# Reaching a set mean nearest-neighbour distance in FeMoSn (P6_3/mmc) by adjusting the biaxial strain in the (0001) plane

At which biaxial strain in the (0001) plane does the mean nearest-neighbour distance of FeMoSn (P6_3/mmc) come to 2.5944 Å, within 0.0020 Å? Calculations with PBEsol in VASP 6.6.1 answer this. No values are stored for settings other than -3, -2, -1 and 0 %.

At 0 %, the starting run gives 2.6043 Å.
It is known that stretching a crystal usually moves its atoms apart. With the current value too high, the next setting is −2 %, and it gives 2.5834 Å.
A straight line through the last two runs reaches the target at about −0.9 %. The nearest available setting is −1 %, which gives 2.5936 Å.
This is within the tolerance, so the search ends here.